## A target volume per atom among crystals of four elements

The question is which of 14 crystals of four elements has a volume per atom of 24.25 Å³, within 0.50 Å³. The volume per atom is calculated with rev-vdW-DF2 in VASP 6.6.1, one candidate at a time. Each candidate has a known mean atomic mass. These values are listed here.

```
candidate,structure,mean atomic mass (u)
Ta3WTe6Se2,P3m1,138
CdSnTeS,Amm2,98
In2GeSnTe5,R3m,118
MoSnTe3Se,P3m1,113
MnIn2GeTe5,P3m1,111
Si2Ge2SnC,P3m1,55
MoSnSe3S,P3m1,81
GeBiSbTe4,Cm,131
HfSnPbC,P3m1,129
GaSb3Te2S4,Cm,82
GeSn2Se4S2,P3m1,77
ZrTaSnSe6,P3m1,96
VCoN2Cl2,P-6m2,35
BePbTeS,R3m,94
```

Candidates are chosen with one trend in mind. In earlier results for crystals of four elements, those with a higher mean atomic mass mostly show a larger volume per atom.

The first crystal tried is Si2Ge2SnC, with a volume per atom of 18.41 Å³. This lies below the target. Next is BePbTeS, whose mean atomic mass is higher, at 94 u. Its result is 23.11 Å³. By a straight line through the last two results, the target lies near a mean atomic mass of 103 u. The next candidate is CdSnTeS, with 98 u. It gives 26.78 Å³. This lies above the target. Next is ZrTaSnSe6, whose mean atomic mass is lower, at 96 u. Its result is 24.36 Å³. This matches the target of 24.25 Å³ within the tolerance. The search ends with this crystal.